The aim is to find, among 12 films with (010) faces that contain tellurium, one with an ionisation energy of 5.45 eV, within 0.03 eV. Candidates are calculated one at a time with PBE in GPAW. Earlier calculations give the band gap for each candidate, as listed below.

| candidate | crystal structure | film | band gap (eV) |
|---|---|---|---|
| SbAsTe2S(010) | C2/m | 8.1 Å | 1.00 |
| ZnCdHgTe3(010) | Cm | 9.2 Å | 1.19 |
| Ga2Te3(010) | Cc | 6.4 Å | 0.57 |
| Cd3TeSeS(010) | Imm2 | 8.9 Å | 1.21 |
| Sb4Te5Se(010) | Cm | 8.5 Å | 0.93 |
| Zn3Te2S(010) | Cm | 6.3 Å | 1.68 |
| Ti2SiTe6(010) | C2/m | 3.6 Å | 0.49 |
| BiSbTe2Se(010) | Cm | 8.5 Å | 0.98 |
| Ge2Sb2Te5(010) | Cm | 12.2 Å | 0.52 |
| In2Sb2Te5Se(010) | Cm | 8.5 Å | 1.23 |
| Mg2CdHgTe4(010) | Cm | 11.7 Å | 1.46 |
| Mg2Cd3Te4Se(010) | Cm | 6.9 Å | 1.83 |

Guiding the choice here is a trend from earlier results for films with (010) faces that contain tellurium, in which a larger band gap mostly comes with a higher ionisation energy.

Starting with BiSbTe2Se(010), the ionisation energy comes out as 5.06 eV. Too low. Next comes Mg2CdHgTe4(010), whose band gap is larger at 1.46 eV, and it gives 5.43 eV. This is within the tolerance of the target, so this crystal is the one sought.